## Search over thickness of a film with (10-10) faces for the band gap of InP (wurtzite)

Looking for the thickness of a film with (10-10) faces that gives InP (wurtzite) a band gap of 0.85 eV (within 0.04 eV). Using PBE in Quantum ESPRESSO. Settings are limited to 3.6, 7.3, 10.9 and 14.6 Å. Other values cannot be run.

First run at 7.3 Å: 1.16 eV.

Value too high so far. Direction unknown, so tried 3.6 Å. Got 1.68 eV.

Wrong way. Tried the other side, at 10.9 Å: 0.96 eV.

Closer, still short. Further to 14.6 Å. Result: 0.84 eV.

The result is within the tolerance. The search is finished after four runs.

Table of runs, in order:

```json
[
  {"thickness (Å)": 7.3, "band gap (eV)": 1.16},
  {"thickness (Å)": 3.6, "band gap (eV)": 1.68},
  {"thickness (Å)": 10.9, "band gap (eV)": 0.96},
  {"thickness (Å)": 14.6, "band gap (eV)": 0.84}
]
```